## Searching crystals that contain aluminium for a target maximum zone-centre phonon frequency without LO shift

Which of these 12 crystals that contain aluminium reaches a maximum zone-centre phonon frequency without LO shift of 616 cm⁻¹, to within 10 cm⁻¹? To find out, we run LAK calculations in VASP 6.6.1, one crystal after another. From earlier calculations, the mean nearest-neighbour distance of every candidate is already known:

| candidate | structure | mean nearest-neighbour distance (Å) |
|---|---|---|
| YAlN2 | P4/mmm | 2.296 |
| AlP | wurtzite | 2.378 |
| LaYAl2O6 | R32 | 2.002 |
| Al2InAsP2 | P3m1 | 2.449 |
| AlIr | CsCl type | 2.600 |
| Al3Sb2As | P3m1 | 2.596 |
| Al3As2P | I-4m2 | 2.438 |
| AlAs | zinc blende | 2.482 |
| Al2SbP | R3m | 2.470 |
| AlN | rock salt | 2.019 |
| ScAlN2 | P4/mmm | 2.170 |
| AlNi | CsCl type | 2.505 |

For crystals that contain aluminium, earlier calculations suggest that as mean nearest-neighbour distance rises, maximum zone-centre phonon frequency without LO shift tends to fall. The choice of the next candidate follows this trend.

For AlNi, the first candidate, we get 343 cm⁻¹.

That is too low, so we move to a crystal with a smaller mean nearest-neighbour distance: ScAlN2, at 2.170 Å. It gives 666 cm⁻¹.

That is too high, so we move to a crystal with a larger mean nearest-neighbour distance: YAlN2, at 2.296 Å. It gives 621 cm⁻¹.

This crystal meets the target within the tolerance. The search took three runs in total.